# Finding the strain along [010] under uniaxial stress that gives TaNbAsP (Cm) a chosen transverse strain

We want the transverse strain of TaNbAsP (Cm) to come to −0.82 %, within 0.08 %, and ask which strain along [010] under uniaxial stress achieves this. The answer comes from PBE calculations in VASP. We can carry out runs at -2.4, -1.2, +1.2 and +2.4 % and at no other settings.

The search opens with a run at −2.4 %, which gives 0.86 %. So far the value is too high. Physics gives a clear hint here: a crystal that is stretched in one direction usually shrinks across it. Following that hint, we move to +1.2 % and obtain −0.44 %. A straight line through the last two runs reaches the target at about +2.3 %. The nearest setting available is +2.4 %, which gives −0.82 %. This meets the tolerance, and no further runs are needed.